Using PBEsol in CP2K, we go through 11 crystals that contain germanium one at a time, looking for a band gap of 1.79 eV within 0.10 eV. The geometries come from an earlier relaxation with HSE06.

Here are the candidates with their known mean atomic mass:

| candidate | mean atomic mass (u) |
|---|---|
| Cd4SiGeO8 (P2/m) | 48.5 |
| SrGeF6 (Fm-3m) | 34.3 |
| Ca2Ge3O8 (C2/m) | 32.8 |
| Zn4Si3GeO12 (R3) | 30.5 |
| Ge3Sn3N8 (Imm2) | 49.0 |
| Zn2GeSnO6 (R3) | 41.8 |
| SiGe2Sn3N8 (Cm) | 45.8 |
| MgGeO3 (R-3) | 29.0 |
| Zn4SiGe3O12 (R3) | 35.0 |
| Zn2GeSnAs4 (I-4) | 77.7 |
| Si2GeSn3N8 (Cm) | 42.6 |

Among crystals that contain germanium, a higher mean atomic mass mostly goes with a smaller band gap, according to earlier results. That helps us pick the next candidate. Our first calculation, for Ca2Ge3O8, gives 3.11 eV. That is too high, so next we take a crystal with a higher mean atomic mass: Zn2GeSnO6, whose mean atomic mass is 41.8 u. It gives 1.83 eV. Close enough to 1.79 eV. This crystal is the one we were after.